We ask at which strain along [111] under uniaxial stress the density of GaAs (zinc blende) reaches 5.10 g/cm³, within 0.01 g/cm³, and answer this with calculations using GFN1-xTB in tblite 0.8.0. We restrict the runs to -4.5, -3, -1.5 and 0 %, and no intermediate settings are computed.

Starting at 0 %, we find 4.98 g/cm³. The search now has a value that is too low. Because stretching a crystal usually lowers its density, it turns to −3 %, and this run produces 5.06 g/cm³. The two most recent runs define a straight line that meets the target at about −4.5 %. The run at −4.5 %, the nearest available setting, gives 5.10 g/cm³. With this result inside the tolerance, the search concludes.

For reference, the table below gives the full sequence of runs described so far.

<table>
<tr><th>strain (%)</th><th>density (g/cm³)</th></tr>
<tr><td>0</td><td>4.98</td></tr>
<tr><td>−3</td><td>5.06</td></tr>
<tr><td>−4.5</td><td>5.10</td></tr>
</table>